Target minimum direct gap of Al5GaN6 (P31m): determination of the strain along [1-100] under uniaxial stress

The strain along [1-100] under uniaxial stress is sought at which Al5GaN6 (P31m) has a minimum direct gap of 5.74 eV within 0.01 eV. Each run is a PBE0 calculation in VASP. The crystal structures were relaxed beforehand with PBE. The choice of setting is restricted to -1, -0.5, 0, +0.5 and +1 %.

A first run at +0.5 % yields 5.67 eV. Too low. One run gives no direction, so a second is made at +1 %: 5.63 eV. By a straight line through the last two results, the target lies at about -0.38 %. Run at the nearest setting, -0.5 %: 5.74 eV. The result is within the tolerance, so the search stops here, after three runs.